Goal: find which of 13 crystals of space group P-3m1 has a maximum zone-centre phonon frequency without LO shift of 521.6 cm⁻¹, within 20.0 cm⁻¹. Candidates are calculated one at a time with SevenNet-0 in SevenNet.

Known mean nearest-neighbour distance of the candidates, from earlier calculations:

| candidate | mean nearest-neighbour distance (Å) |
|---|---|
| TaAl4C4 | 2.03 |
| Sn3TeSe2 | 3.06 |
| CaAl2Si2 | 2.62 |
| Zr3SnPb2O9 | 2.22 |
| Li2ScAlO4 | 1.85 |
| LaLuSc2O6 | 2.12 |
| Hf3SnPb2O9 | 2.21 |
| CrMoC2 | 2.12 |
| K2Si2Sn2O7 | 1.92 |
| LuYO3 | 2.25 |
| Ti3SnPb2O9 | 2.14 |
| Hf2TiC3 | 2.27 |
| Nb4BP2C | 2.35 |

For crystals of space group P-3m1, earlier results link a larger mean nearest-neighbour distance mostly to a lower maximum zone-centre phonon frequency without LO shift. The next candidate is chosen accordingly.

1. Starting with CaAl2Si2, we obtain a maximum zone-centre phonon frequency without LO shift of 344.7 cm⁻¹.
2. Since the value is too low, we pick Nb4BP2C, whose mean nearest-neighbour distance is smaller at 2.35 Å. The result is 501.8 cm⁻¹.

The target of 521.6 cm⁻¹ is met, and the search ends with this crystal.